Selection from films that contain sulfur by electron affinity

Candidates: 15 films that contain sulfur. Target: an electron affinity of 1.96 eV, within 0.09 eV. Method HSE06, code unnamed, one candidate per run. Geometries were taken from a prior relaxation with r2SCAN.

From earlier calculations, the band gap values are as follows.

| candidate | crystal structure | film | band gap (eV) |
|---|---|---|---|
| Cu2GeS3(010) | Imm2 | 22.1 Å | 0.692 |
| BaTiAg2S4(010) | I222 | 10.5 Å | 1.746 |
| Ag2S3(010) | Fdd2 | 12.3 Å | 2.401 |
| KYS2(11-20) | R-3m | 6.1 Å | 2.819 |
| In3BiS6(010) | P2_1/m | 5.8 Å | 1.493 |
| In4CdSb4S(11-20) | R3m | 4.5 Å | 1.782 |
| InBiS2(010) | P2_1/m | 11.1 Å | 0.903 |
| CsCrS2(11-20) | R-3m | 7.3 Å | 1.553 |
| HgGeS(11-20) | P3m1 | 8.9 Å | 1.060 |
| CuSiAsS(11-20) | R3m | 3.8 Å | 1.994 |
| ZnHg2TeS2(100) | Imm2 | 4.3 Å | 2.506 |
| Zn3Hg2SeS4(11-20) | R3m | 5.9 Å | 2.649 |
| Ga4CdBi4S(010) | R3m | 6.6 Å | 0.692 |
| Hg3TeS2(11-20) | P3m1 | 6.6 Å | 1.549 |
| CuSbS2(100) | Pnma | 9.0 Å | 1.046 |

The choice follows a trend seen in earlier results for films that contain sulfur: where the band gap is larger, the electron affinity is mostly smaller.

1. Starting with CsCrS2(11-20) gives an electron affinity of 2.23 eV.
2. The result exceeds the target. Next is a crystal with a larger band gap, In4CdSb4S(11-20) (1.782 eV), which gives 3.48 eV.
3. With In4CdSb4S(11-20), the result went the wrong way, so the band gap is not all that counts. The search goes on from here. Since the value is above the target, a candidate with a larger band gap follows: KYS2(11-20), at 2.819 eV. Result: 2.02 eV.

This is the crystal sought, and the search ends.